Which of 9 crystals that contain germanium has a minimum direct gap of 3.906 eV, within 0.100 eV? The minimum direct gap is calculated for one candidate at a time with GLLB-SC in GPAW 26.7.0. The calculations start from structures relaxed beforehand with PBEsol.

Each candidate's mean atomic mass, known beforehand, is given in the table below.

| candidate | structure | mean atomic mass (u) |
|---|---|---|
| Hf2SiGe3N8 | Cm | 51.1 |
| ZrPtGe | half-Heusler | 119.6 |
| TiGe3O8 | Immm | 32.8 |
| Si2GeN4 | Pm | 26.4 |
| HfPtGe | half-Heusler | 148.7 |
| GeSnO4 | I-4m2 | 42.6 |
| BaGaGeH | P3m1 | 70.2 |
| Si7Ge | Amm2 | 33.7 |
| Ge3Sn3N8 | R-3m | 49.0 |

The choice is guided by earlier results for crystals that contain germanium, in which a higher mean atomic mass is mostly accompanied by a smaller minimum direct gap.

The first calculation, for BaGaGeH, yields 0.653 eV. With the result below the target, Si2GeN4 follows, having a mean atomic mass of 26.4 u, which is lower. Its result is 5.856 eV. A linear estimate from the last two results places the target near a mean atomic mass of 42.8 u. The closest remaining candidate is GeSnO4, at 42.6 u, which yields 3.849 eV. As the value meets the target of 3.906 eV within the tolerance, the search ends with this crystal.